Finding the share of Nb replaced by W that gives Nb (bcc) a chosen Young's modulus

The question: at which share of Nb replaced by W does the Young's modulus of Nb (bcc) reach 407.34 GPa, within 20.00 GPa? Calculations with MACE-MPA-0 in MACE 0.3.16 answer it. Runs are available only at 12.5, 62.5, 75 and 100 %.

The starting point is 12.5 %. There the value is 69.22 GPa. The search starts at the edge of the range of settings. That first value is already too low. So every remaining candidate lies on one side. Next comes 75 %. The result is 337.26 GPa. Draw a straight line through the last two results. It meets the target near 91 %. We run the nearest setting, 100 %, and get 398.14 GPa. The target was 407.34 GPa. This result lies within the tolerance, so we stop after three runs.